This search covers 10 crystals that contain iridium and looks for a density of states near the Fermi level of 0.328 states/eV per atom within 0.030 states/eV per atom, using r2SCAN as implemented in VASP for one candidate after another.

We have the mean atomic mass for all candidates in hand. Here it is.

| candidate | mean atomic mass (u) |
|---|---|
| Ir4SiGe3 (Pm) | 126.9 |
| CoNiIrSi6 (Imm2) | 53.2 |
| CuIr (P-1) | 127.9 |
| IrO2 (fluorite) | 74.7 |
| Al4CuIr (I422) | 60.6 |
| Lu2NiIr (Heusler) | 150.2 |
| PdIrGe2 (Pmc2_1) | 111.0 |
| Co3IrMo4 (Pmm2) | 94.1 |
| NiPdIrSi6 (Imm2) | 58.4 |
| BaIrGe (P4/nmm) | 134.1 |

A useful guide for crystals that contain iridium: in earlier results, a higher mean atomic mass mostly came with a higher density of states near the Fermi level. We choose candidates with this in mind.

Our first calculation is for NiPdIrSi6: 0.163 states/eV per atom.

The result is below the target. We move to a higher mean atomic mass and pick Al4CuIr (60.6 u), which gives 0.326 states/eV per atom.

That is within the tolerance, so this is the crystal we were looking for.